**Films with (11-20) faces: selection of a crystal with a given electron affinity**

The aim is to identify which of 14 films with (11-20) faces has an electron affinity of 1.69 eV, within 0.10 eV. The electron affinity is calculated for one candidate at a time with revPBE+D3(BJ) in CP2K. These calculations start from structures relaxed with a different method, PBE. The band gap of each candidate is known from earlier calculations and is listed below.

| candidate | crystal structure | film | band gap (eV) |
|---|---|---|---|
| ZnCdSe2(11-20) | R3m | 6.3 Å | 1.80 |
| GaIn4Sb3As2(11-20) | R3m | 6.8 Å | 0.46 |
| GaInCu2O4(11-20) | P-3m1 | 8.0 Å | 0.18 |
| LaGaO3(11-20) | R-3c | 11.2 Å | 2.60 |
| Al2GaIn2P5(11-20) | R3m | 6.0 Å | 0.72 |
| CsRbI2(11-20) | – | 11 Å, Rb at the surface | 3.58 |
| Al2AsP(11-20) | R3m | 7.9 Å | 1.35 |
| AlB3N4(11-20) | P3m1 | 4.1 Å | 1.76 |
| AlGaO3(11-20) | R-3 | 4.9 Å | 2.01 |
| CdTe(11-20) | wurtzite | 14.0 Å | 1.41 |
| Cs2RbNaI4(11-20) | – | 11 Å, Na at the surface | 3.55 |
| InBP2(11-20) | R3m | 7.4 Å | 0.64 |
| Ga2SbAs(11-20) | P3m1 | 4.2 Å | 1.61 |
| AlH3(11-20) | R-3c | 11.2 Å | 1.75 |

Earlier results for films with (11-20) faces show that those with a larger band gap mostly have a smaller electron affinity. This is used to guide the choice of candidates. The search begins with CdTe(11-20), giving 3.51 eV. As the last result is too high, Cs2RbNaI4(11-20), with a larger band gap (3.55 eV), was calculated next and gave 1.75 eV. The target of 1.69 eV is thereby met within the tolerance, and this crystal is identified as the one sought.